Calculations with PBEsol in the unnamed plane-wave code are used to determine the pressure at which the lattice parameter a of Rb4MoPbCl12 (R-3m) equals 6.862 Å, within a tolerance of 0.020 Å. Each run must use one of the following settings: 0, 1, 2 and 4 GPa.

We begin at 0 GPa and obtain 7.109 Å. It is known that pressure usually shortens the lattice parameters. With the present value too high, the search therefore continues with 2 GPa, and the result is 6.869 Å. With this value the target of 6.862 Å is met within the tolerance, and the search is finished.